**Exercise: screening crystals of space group C2/m for a target minimum direct gap**

We are given 12 crystals of space group C2/m. We look for one whose minimum direct gap equals 3.52 eV to within 0.10 eV. Each candidate is calculated separately with r2SCAN in the unnamed plane-wave code. We already know the formation energy for every candidate from earlier calculations. They are collected in the following table.

```
candidate  formation energy (eV/atom)
TaCd2N3                         -0.28
Cd2As2O7                        -1.42
MgAs2O6                         -1.60
ZrSiGe2O8                       -2.46
Cd2Bi2O7                        -0.92
NaAu7O4                         -0.20
Cd2Sb2O7                        -1.37
In2Ge2O7                        -1.84
YIn4N5                          -0.35
MgP2O6                          -2.34
TlAu7O4                         -0.08
Y2Si2Se7                        -1.08
```

Earlier results give us a guide for crystals of space group C2/m. In them, the formation energy and the minimum direct gap mostly move in opposite directions. So a higher formation energy points to a smaller minimum direct gap.

Step 1: calculate Cd2As2O7. The result is 2.98 eV. This is too low. So we choose a crystal with a lower formation energy: MgAs2O6, with -1.60 eV/atom. It gives 3.55 eV. The value matches the target within the tolerance. This crystal is the one sought, found after two runs.